This brief looks for the biaxial strain in the (0001) plane at which ZnO (wurtzite) has a basal-plane lattice thermal conductivity at 300 K of 42.38 W/(m K), to within 0.40 W/(m K). The calculations use PET-MAD-S 1.6 and are run with UPET. For reference, the available settings are 0, +1.2, +2.4 and +3.6 %, and no others.

At 0 %, the first calculation yields 50.81 W/(m K). A value above the target at the outermost setting leaves settings on one side only. The next, +2.4 %, yields 46.88 W/(m K). Since the change was in the right direction but too small, we continue to +3.6 %, which yields 42.52 W/(m K). This lies within the tolerance, so the search ends after three runs.

Below, the runs described in this text are set out in the order they were done.

\begin{tabular}{lr}
\hline
strain (\%) & basal-plane lattice thermal conductivity at 300 K (W/(m K)) \\
\hline
0 & 50.81 \\
2.4 & 46.88 \\
3.6 & 42.52 \\
\hline
\end{tabular}